# Exercise: screening crystals that contain bismuth for a chosen maximum zone-centre phonon frequency without LO shift

Among 15 crystals that contain bismuth, which one has a maximum zone-centre phonon frequency without LO shift of 368.3 cm⁻¹, within 20.0 cm⁻¹? I find out with PBEsol calculations in GPAW, one crystal at a time. Before starting, I list the mean nearest-neighbour distance of the candidates, which earlier calculations have already provided.

| candidate | mean nearest-neighbour distance (Å) |
|---|---|
| Al2In2Bi3P (Pmm2) | 2.62 |
| ZrCoBi (half-Heusler) | 2.66 |
| Al2InBiP2 (Cm) | 2.45 |
| Cs2NaBiF6 (P4/mmm) | 2.39 |
| TiBiO3 (cubic perovskite) | 2.13 |
| PbBi (R-3m) | 3.20 |
| CuHg2Bi (Heusler) | 3.06 |
| TlBiTe2 (R-3m) | 3.18 |
| ScFeBi2O6 (R3) | 2.06 |
| Ni2BiAs (P-6m2) | 2.47 |
| NbBiO4 (Cmmm) | 2.03 |
| CsBiF4 (R-3m) | 2.42 |
| Al8BiAs7 (Pmm2) | 2.48 |
| Y2PdPtBi2 (R3m) | 2.86 |
| RbBiO3 (cubic perovskite) | 2.30 |

I choose the candidates using a trend from earlier results: among crystals that contain bismuth, the maximum zone-centre phonon frequency without LO shift is mostly lower where the mean nearest-neighbour distance is larger.

I begin the search with RbBiO3 and obtain 506.3 cm⁻¹. The result is above the target. I therefore choose Al2In2Bi3P, with a larger mean nearest-neighbour distance of 2.62 Å, and get 376.8 cm⁻¹. This is the crystal I was looking for, so the search ends after two runs.